On the biaxial strain in the (0001) plane at which SrAlGeH (P3m1) attains a set band gap

The search concerns SrAlGeH (P3m1): which biaxial strain in the (0001) plane gives a band gap of 0.58 eV, within 0.01 eV? It is carried out with PBEsol in ABINIT. Runs can be performed at the following settings only: -1, 0, +1 and +2 %.

At 0 %, the first result is 0.51 eV. This lies below the target. For a second point, the run at +1 % gives 0.45 eV.

A linear estimate from the last two runs puts the target near -1.2 %. The closest setting available is -1 %, which gives 0.58 eV. The target of 0.58 eV is met within the tolerance. The search is complete after three runs.

All runs described above are listed below in the order in which they were made.

| strain (%) | band gap (eV) |
|---|---|
| 0 | 0.51 |
| 1 | 0.45 |
| -1 | 0.58 |